The question was which of 14 crystals that contain lutetium had a formation energy of −0.71 eV/atom, within 0.10 eV/atom. We calculated the formation energy one candidate at a time, with PBE in VASP 6.6.1. Each candidate had a mean nearest-neighbour distance from previous calculations. These values are listed below.

```
candidate         mean nearest-neighbour distance (Å)
LuHf (WC type)                                   3.25
LuAlBi2O6 (R3)                                   2.02
LuScAl2O6 (R32)                                  1.94
LaLuTa2O8 (P2)                                   2.00
LuH2 (fluorite)                                  2.17
LuAl2BiO6 (R3)                                   1.99
LuAl2FeO6 (R32)                                  1.93
LuAg2 (I4/mmm)                                   3.01
LaLu2AlO6 (Amm2)                                 2.11
Lu2Mg9Sc (P-3m1)                                 3.21
LuTaO4 (C2/m)                                    1.98
LaLuSn6 (P4/mmm)                                 3.31
LuScO3 (R32)                                     2.14
LuScO3 (P2/m)                                    2.13
```

Earlier results for crystals that contain lutetium showed a pattern. Those with a larger mean nearest-neighbour distance mostly had a higher formation energy. This guided the choice.

First came LuScO3 (P2/m). Its formation energy was −3.52 eV/atom.

That was too low. So a crystal with a larger mean nearest-neighbour distance came next: Lu2Mg9Sc, with 3.21 Å. It gave −0.02 eV/atom.

We drew a straight line through the last two results. It reached the target at a mean nearest-neighbour distance of about 3.00 Å. The closest remaining candidate was LuAg2 (3.01 Å). It gave −0.32 eV/atom.

Above the target. A crystal with a smaller mean nearest-neighbour distance was needed. We took LuH2 (2.17 Å), which gave −0.65 eV/atom.

This crystal met the target of −0.71 eV/atom. The search ended.